### Searching crystals that contain cobalt for a target density of states near the Fermi level

Which of 14 crystals that contain cobalt has a density of states near the Fermi level of 0.781 states/eV per atom, to within 0.050 states/eV per atom? The density of states near the Fermi level is calculated for one candidate at a time, with LDA in GPAW 26.7.0. The crystal structures had been relaxed with PBEsol before these calculations were carried out. The following table gives the known mean atomic mass for each candidate.

```
candidate         mean atomic mass (u)
MnCoP (P-62m)                     48.3
NbCoSi (P-62m)                    60.0
CoNi3 (P6_3/mmc)                  58.8
Fe2CoNi (Pmmm)                    57.3
CoNi2Ru (R3m)                     69.3
CeCoRu (Imma)                    100.0
Li6CoPb2 (P-62m)                  57.2
CoNiRuSi6 (P3m1)                  43.0
TiCoNiSi6 (P3m1)                  37.1
Co2PBr (P-6m2)                    57.2
CoNi3SiGe (P3m1)                  56.0
CoCu (P2/m)                       61.2
Ca2CoAg (P4/mmm)                  61.7
Co5Ir (C2/m)                      81.1
```

Earlier results for crystals that contain cobalt show that those with a higher mean atomic mass mostly have a higher density of states near the Fermi level, and we use this to guide the choice.

First, CoNi2Ru is calculated, giving a density of states near the Fermi level of 1.410 states/eV per atom.

To bring the value down, we pick a crystal with a lower mean atomic mass: MnCoP, at 48.3 u. This gives 0.804 states/eV per atom.

The target of 0.781 states/eV per atom is met within the tolerance, so this is the crystal we wanted.